At what biaxial strain in the (001) plane does the band gap of KTaO3 (cubic perovskite) come to 2.137 eV, within 0.007 eV? This is answered by calculations with PBE, carried out in CP2K 2026.2. Calculations exist at -1.6, -0.8, 0, +0.8 and +1.6 %. Settings in between were not run.

The search starts at +1.6 %, where the result is 2.023 eV. The first run used a setting at one end of the available range, and its value came out too low. Only settings on one side of it remain, so the next run uses 0 %. It gives 2.123 eV. The last step went the right way but not far enough, so the next run is at −0.8 %, further on. It gives 2.141 eV. This meets the target of 2.137 eV within the tolerance. The search took three runs in total.